Screening arsenic-doped crystals for a target change in volume per atom

Among 16 arsenic-doped crystals, we seek one with a change in volume per atom of −1.8 % (within 0.1 %). Candidates are calculated singly, with r2SCAN in VASP 6.6.1, until one meets this.

Earlier calculations give the distance to the site's neighbours for every candidate, as set out in the following table.

```
candidate   crystal structure                      defect  mean distance to neighbours (Å)
Si5Ge2SnC4                 R3  As-doped, cell of 24 atoms                            2.349
CaTe2                    Pa-3  As-doped, cell of 24 atoms                            2.555
Cr2CdSe4               spinel  As-doped, cell of 28 atoms                            2.530
Si2GeC                  I-42d  As-doped, cell of 32 atoms                            2.394
Hg4Te3Se                P-43m  As-doped, cell of 32 atoms                            2.579
YPO4                 I4_1/amd  As-doped, cell of 36 atoms                            1.683
Mg2TeSe                Pmn2_1  As-doped, cell of 32 atoms                            2.627
ZnGaPS                    R3m  As-doped, cell of 28 atoms                            2.386
NaLuS2                   R-3m  As-doped, cell of 28 atoms                            2.877
HfTi3Si8                 Amm2  As-doped, cell of 36 atoms                            2.546
Si5C                     P2/m  As-doped, cell of 24 atoms                            2.001
Ni3Pb2S2                 R-3m  As-doped, cell of 28 atoms                            2.722
Al2GaInN4                 I-4  As-doped, cell of 32 atoms                            2.077
Co3Si                P6_3/mmc  As-doped, cell of 24 atoms                            2.458
Si                       Ia-3  As-doped, cell of 32 atoms                            2.443
CaPd2Si2               I4/mmm  As-doped, cell of 25 atoms                            2.563
```

Within arsenic-doped crystals, earlier calculations suggest that a larger distance to the site's neighbours usually comes with a smaller change in volume per atom. That tendency guides which candidate is tried next.

The search begins with As-doped Al2GaInN4, for which the calculation gives 1.9 %. That is too high, so the next candidate is a crystal with a larger distance to the site's neighbours: As-doped Ni3Pb2S2, whose distance to the site's neighbours is 2.722 Å. It gives −1.9 %. Since this agrees with −1.8 %, the crystal sought has been found, after two runs.